Which biaxial strain in the (0001) plane yields a band gap of 0.342 eV (within 0.007 eV) for AlIn2N3 (P3m1)? We answer with AM05 calculations in VASP. We take the crystal structures from an earlier relaxation with PBE. Only -2, -1, 0, +1 and +2 % are available as settings for the runs.

The first run, at -2 %, gives 0.246 eV. The first run uses the extreme setting and gives a value that is too low. Only settings on one side remain, so the search moves to 0 %, which gives 0.338 eV. With this run the target 0.342 eV is met within the tolerance. The search is complete after two runs.